We look for the pressure that brings the lattice parameter c of Si3GeO8 (Immm) to 6.120 Å, to within 0.003 Å, with rigid-ion Morse calculations run in LAMMPS 22 Jul 2025. No setting other than 0, 2, 4, 6 and 8 GPa can be run.

At 0 GPa, the first result is 6.130 Å.

The current result is too high. Because pressure usually shortens the lattice parameters, the step goes to 2 GPa. It gives 6.113 Å. Result: no suitable setting. The target 6.120 Å falls between the results of the adjacent settings 0 GPa and 2 GPa, both outside the tolerance. Best is 2 GPa, with 6.113 Å, and a linear estimate gives about 1.2 GPa.